Searching crystals that contain tellurium for a chosen mean nearest-neighbour distance

The target is a mean nearest-neighbour distance of 2.536 Å, within 0.020 Å. The candidates are 10 crystals that contain tellurium. One candidate at a time is calculated with PET-OMat-S+D3(BJ) in UPET. The mean atomic mass of each candidate is already known. The table lists it.

```
candidate             mean atomic mass (u)
Hg5TeSe4 (I-4m2)                     144.6
SnBi2Sb2Te7 (P-3m1)                  139.4
Cd4Te3Se (P-43m)                     113.9
Bi4Sb2Te9 (C2/m)                     148.5
BiSbTeSeS (Cm)                       113.9
Ga6In6TeSe5S6 (P31m)                  75.9
Bi5SbTe8Se (Cm)                      151.1
Bi2Sb4Te8Se (Cm)                     133.7
Ga6TeSe3S2 (P321)                     70.6
BiSbTe2Se (Pm)                       133.0
```

This search draws on earlier results for crystals that contain tellurium. In those, the mean nearest-neighbour distance was mostly larger when the mean atomic mass was higher. The next candidate is chosen accordingly.

Candidate one is SnBi2Sb2Te7. The calculated value is 3.069 Å.

This is above the target. The next candidate should have a lower mean atomic mass. The choice is Ga6TeSe3S2 (70.6 u), which gives 2.436 Å.

The last two results, joined by a straight line, suggest a mean atomic mass of about 81.5 u. Among those left, Ga6In6TeSe5S6 (75.9 u) is closest, and it gives 2.524 Å.

The crystal matches the target within the tolerance. No further candidates are needed.